The question for HfTiMo2N2 (Pm) is at which shear strain between [001] and [010] its mean nearest-neighbour distance reaches 2.104 Å, within 0.002 Å. We answer it with r2SCAN calculations in VASP. The choice is restricted to the settings we can actually run, which are 0, +2.25, +4.5 and +6.75 %.

The first run, at 0 %, gives 2.114 Å. Too high at the very first setting, which was already at the edge of the range. So the search can only continue on one side, and +4.5 % is the next stop. It returns 2.089 Å. A straight line through the last two runs reaches the target at about +1.8 %. The nearest available setting is +2.25 %, which gives 2.103 Å. Close enough to the target of 2.104 Å, so we are done after three runs.